**Screening crystals that contain arsenic for a target shear modulus**

To find a crystal among 9 crystals that contain arsenic with a shear modulus of 133 GPa (within 1 GPa), candidates were calculated one after another at the GFN1-xTB level using tblite.

From earlier calculations, the mean nearest-neighbour distance is available for all candidates. These values are listed below.

```json
[
  {"candidate": "Al6AsP5 (R3)", "mean nearest-neighbour distance (Å)": 2.40},
  {"candidate": "Al4Ga4As5PN2 (Cm)", "mean nearest-neighbour distance (Å)": 2.19},
  {"candidate": "B4AsP3 (P-43m)", "mean nearest-neighbour distance (Å)": 1.99},
  {"candidate": "AlGa3In2As3P3 (P1)", "mean nearest-neighbour distance (Å)": 2.43},
  {"candidate": "AlGa4InAs3P3 (P1)", "mean nearest-neighbour distance (Å)": 2.43},
  {"candidate": "In8AsP7 (R3)", "mean nearest-neighbour distance (Å)": 2.56},
  {"candidate": "Ga4InAs4P (I-4)", "mean nearest-neighbour distance (Å)": 2.46},
  {"candidate": "AlGa2As2P (C2)", "mean nearest-neighbour distance (Å)": 2.42},
  {"candidate": "Al12SbAsP10 (Amm2)", "mean nearest-neighbour distance (Å)": 2.39}
]
```

In earlier results for crystals that contain arsenic, crystals with a larger mean nearest-neighbour distance mostly had a lower shear modulus, which guides the selection here. Calculated first, AlGa2As2P has a shear modulus of 32 GPa. With the result below the target, we turned to B4AsP3, whose mean nearest-neighbour distance of 1.99 Å is smaller, and found 133 GPa. As this value agrees with 133 GPa within the tolerance, this is the crystal sought, and the search ends here.